The aim here is to find the strain along [0001] under uniaxial stress at which ScInN2 (R-3m) attains a mean nearest-neighbour distance of 2.2551 Å, to within 0.0004 Å. The mean nearest-neighbour distance is computed with PBEsol in the unnamed plane-wave code. It should be kept in mind that the calculations were restricted to -2.25, -1.5, -0.75 and 0 %.

The first run, at -0.75 %, gives 2.2579 Å. The current value is too high, and the physics offers a clear guide here: stretching a crystal usually moves its atoms apart. Following this, the search turns to -1.5 %, where the value is 2.2552 Å. The value falls within the tolerance, and the search stops here, having used two runs.